Here the question is which of 12 crystals of the WC type gives an elastic constant C13 of 63 GPa. A deviation of 8 GPa is allowed. The elastic constant C13 is calculated candidate by candidate, using MACE-MPA-0 in MACE.

The formation energy of every candidate is known from earlier calculations. Here they are.

```
candidate	formation energy (eV/atom)
CrC	0.0539
CoPt	-0.0367
WP	-0.3330
CuRh	0.0696
WN	-0.2588
NiPd	0.0899
CoCu	0.1497
CoRh	0.0503
TaC	-0.2690
NbP	-1.0057
WC	-0.1204
CoAg	0.4528
```

Earlier results cover crystals of the WC type. In them, the elastic constant C13 is mostly lower where the formation energy is higher. This helps decide which candidate to try. The search begins with CrC. The elastic constant C13 is 164 GPa. The value is too high. The next crystal, CoAg, has a higher formation energy: 0.4528 eV/atom. It gives 68 GPa. This crystal meets the target of 63 GPa. The search is complete.